We look for the biaxial strain in the (001) plane at which Hf2Au (I4/mmm) has a density of 15.388 g/cm³, within 0.010 g/cm³, and run PBEsol calculations in VASP to find it. We can run the calculations only at 0, +0.8, +1.6 and +2.4 %.

Starting at 0 %, we obtain 15.541 g/cm³. So far the result is too high. We know that stretching a crystal usually lowers its density, so the next run uses +1.6 % and gives 15.390 g/cm³. This lies within the tolerance, so the search stops here after two runs.